We sought to identify which of 9 elemental crystals has a net spin moment per atom of 1.73 μB, to within 0.07 μB, by calculating the net spin moment per atom of one candidate at a time with PBE in the unnamed code.

The table below gives the volume per atom of every candidate as known from previous calculations.

<table>
<tr><th>candidate</th><th>structure</th><th>volume per atom (Å³)</th></tr>
<tr><td>Fe</td><td>bcc</td><td>11.364</td></tr>
<tr><td>Co</td><td>hcp</td><td>10.848</td></tr>
<tr><td>Ni</td><td>I4/mmm</td><td>10.908</td></tr>
<tr><td>Ni</td><td>hcp</td><td>10.926</td></tr>
<tr><td>Co</td><td>I-43m</td><td>11.088</td></tr>
<tr><td>Fe</td><td>I4/mmm</td><td>10.790</td></tr>
<tr><td>Mn</td><td>Fmmm</td><td>11.206</td></tr>
<tr><td>Co</td><td>Fd-3m</td><td>11.507</td></tr>
<tr><td>Co</td><td>Fmmm</td><td>11.044</td></tr>
</table>

Among elemental crystals, earlier results show that a larger volume per atom generally goes with a larger net spin moment per atom. This trend guided the choice of candidates. We began with Fe (I4/mmm), for which the net spin moment per atom was calculated to be 0.00 μB. To raise the value, a candidate with a larger volume per atom was selected. Mn, with 11.206 Å³, gave 0.00 μB. The result lies below the target. The next candidate, Co (Fd-3m), has a larger volume per atom (11.507 Å³) and gave 1.74 μB. As the value lies within the tolerance, this is the crystal sought, found after three runs.